In this example we had 8 films that contain cadmium and wanted to find one with an ionisation energy of 3.76 eV, within 0.06 eV. We calculated the ionisation energy with PBE in VASP, one candidate at a time.

Before starting, we collected the band gap of every candidate from earlier calculations, as shown in the following table.

```
candidate	crystal structure	film	band gap (eV)
BaCd2As2(10-11)	P-3m1	10.6 Å	0.587
MgZnCdTe3(11-20)	P3m1	9.1 Å	1.767
CdHg4TeSe4(010)	Imm2	4.5 Å	1.023
CdSn2O3(100)	C2/m	9.1 Å	1.513
CdPdO2(110)	Pmna	5.3 Å	0.696
ZnCd2SeS2(11-20)	P3m1	8.3 Å	1.651
Cd3Te2S(100)	I-4m2	4.5 Å	1.609
CdSO4(100)	Pmn2_1	16.4 Å	2.755
```

Among films that contain cadmium, a larger band gap had mostly gone together with a higher ionisation energy in earlier results. This pattern helped us decide which candidate to try. We started with CdHg4TeSe4(010). Its ionisation energy was 5.28 eV. We were above the target. Following the rule of thumb, we tried BaCd2As2(10-11), whose band gap of 0.587 eV is smaller. The result was 3.72 eV. The value lay within the tolerance, so this crystal was the one, and the search was complete after two runs.